The aim here is to find the biaxial strain in the (0001) plane at which Ca2AlCd2As (P-6) has an in-plane stress of −0.832 GPa, to within 0.080 GPa. The runs were done with PBEsol in VASP. Bear in mind that we can only look at -1, -0.5, +0.5 and +1 %, since those are the settings for which runs can be done here.

The search begins at −0.5 %, which gives −0.399 GPa.

The value so far is too high. Since more stretching needs more tensile stress, the next setting to try is −1 %, which gives −0.816 GPa.

That meets the target within the tolerance, which ends the search after two runs.